**Volume per atom of SiGe5N8 (F-43m) as a function of biaxial strain in the (001) plane**

At what biaxial strain in the (001) plane does the volume per atom of SiGe5N8 (F-43m) come to 9.564 Å³, to within 0.020 Å³? I looked for it with PET-OMat-S, run in UPET. The settings available to me are -3, -2, -1 and 0 %, and nothing in between.

Starting at 0 %, I got 9.918 Å³. Right now the value is too high. Since stretching a crystal usually gives it more volume, I moved to -1 %. The value there is 9.795 Å³. From the last two runs, a linear estimate gives about -2.9 %. The closest available choice is -3 %. The result there is 9.553 Å³. This one is within the tolerance. The search is finished.